At what biaxial strain in the (111) plane does the strain normal to the plane of MnNi2Sn (Heusler) come to -1.0 % (within 0.1 %)? To find out, we ran PBEsol calculations in VASP 6.6.1. Only a fixed set of settings is available for runs, namely -1.6, -0.8, +0.8 and +1.6 %.

Our first run is at -0.8 %, with a result of 0.6 %. Given that a crystal that is stretched in a plane usually gets thinner across it, and with the last value too high, the search moves on to +0.8 %. That run gives -0.5 %. The last two runs, joined by a straight line, point to about +1.53 %. So we take +1.6 %, the closest available setting, which gives -1.0 %. With that, the result is inside the tolerance and no further runs are needed.